Using CP2K with LDA, we search for the biaxial strain in the (10-10) plane at which Si5GeC6 (P31m) reaches a density of 3.76 g/cm³, within 0.01 g/cm³. Calculations are available only at the following settings: -0.5, 0, +0.5 and +1 %.

At 0 %, the first calculation gives 3.83 g/cm³. The value so far is too high. Since stretching a crystal usually lowers its density, the next setting should lie on the side this indicates, so we try +0.5 %. It gives 3.80 g/cm³.

From a straight line through the two most recent results, the target lies at about +1.17 %. So the next run is at +1 %, the nearest available setting. It gives 3.76 g/cm³. The result lies within the tolerance, so no further runs are needed.